Task: tune the biaxial strain in the (110) plane until Ti2N (rutile) has a volume per atom of 12.249 Å³, within 0.030 Å³. All runs are SevenNet-l3i5 in SevenNet 0.13.0. The available settings are limited to -1.2, 0, +1.2 and +2.4 %, and the answer must be sought among these.

Run 1 at 0 % gives 12.449 Å³. −1.2 % is the next setting to try, since the current value is too high and stretching a crystal usually gives it more volume. It comes out at 12.269 Å³. That matches 12.249 Å³ within the tolerance. Search finished.